**Determination of the thickness of a film with (101) faces required for a target electron affinity in BaSrH4 (P4/mmm)**

For BaSrH4 (P4/mmm), the thickness of a film with (101) faces required to bring the electron affinity to 2.497 eV, within 0.060 eV, was established by a series of PBEsol calculations with SIESTA 5.4.2. No runs are possible at settings other than 3.5, 7.1, 10.6 and 14.1 Å.

At 3.5 Å, a value of 1.288 eV was obtained. The first run was performed at an end of the range of settings and fell short of the target. The remaining candidates therefore lay on one side only, and the calculation was repeated with 10.6 Å, giving 2.282 eV. The direction of the last step was correct, but a larger change was needed. At 14.1 Å, a value of 2.495 eV was found. Agreement within the tolerance was thereby reached after three runs, and the search was ended.